The question addressed is which pressure brings the lattice parameter a of Co4Si3Ge (R3) to 6.17 Å, within 0.01 Å. Answers are obtained from PET-OMAD-S+D3(BJ) calculations carried out in UPET. Within this study, a crystal can be evaluated at 0, 3, 6 and 12 GPa only.

The search begins at 0 GPa, where the result is 6.19 Å.

So far the value is too high. It is known that pressure usually shortens the lattice parameters. The search therefore moves to 3 GPa, and the result is 6.17 Å.

This is within the tolerance around the target, and no further runs are needed. The search required two runs in total.